# Finding the biaxial strain in the (110) plane at which SrF2 (fluorite) reaches a given isotopically pure lattice thermal conductivity at 300 K

In this exercise we look for the biaxial strain in the (110) plane at which SrF2 (fluorite) has an isotopically pure lattice thermal conductivity at 300 K of 8.2 W/(m K), within 0.2 W/(m K). The calculations are done with PET-OMAD-S in UPET. Only the settings -1.5, -0.75, 0, +0.75 and +1.5 % are open to calculation, so the search proceeds over this list alone.

At 0 %, the starting point, the result is 7.7 W/(m K).

This is too low, and a single run does not tell us which way to go, so we make a second run at +0.75 %. It gives 6.7 W/(m K).

We went the wrong way, so we now calculate at -0.75 %, on the opposite side, and get 8.3 W/(m K).

This falls within the tolerance, and with it the search ends after three runs in all.

Interpolation between the calculated points puts the setting for exactly 8.2 W/(m K) at roughly -0.625 %.